## Target density for WMoSeS3 (P3m1): search over pressure

The aim is to find the pressure at which the density of WMoSeS3 (P3m1) reaches 7.27 g/cm³, within 0.02 g/cm³. This is determined by calculations with PBE+D3(BJ) in VASP 6.6.1. Runs can be performed at 0, 1, 2 and 3 GPa, and at no other setting.

At 0 GPa, the first run yields 7.03 g/cm³. It is known that pressure raises the density. As the value was too low, the search moved to 2 GPa, and the result was 7.26 g/cm³. The deviation from the target is within the tolerance. The search therefore ends.